The question is what biaxial strain in the (001) plane brings the mean nearest-neighbour distance of LaCuSeO (P4/nmm) to 2.410 Å, give or take 0.001 Å. It is settled by PBEsol calculations in VASP. Runs are possible only at -2.4, -1.6, -0.8 and 0 %.

At −2.4 %, the first calculation gives 2.405 Å. So far the result is too low. It is known that stretching a crystal usually moves its atoms apart. The search therefore moves to −0.8 %, which gives 2.415 Å. A straight line through the two latest points meets the target at roughly −1.60 %. Next is −1.6 %, the nearest available, giving 2.410 Å. This lies close enough to the target of 2.410 Å, and the search stops after three runs.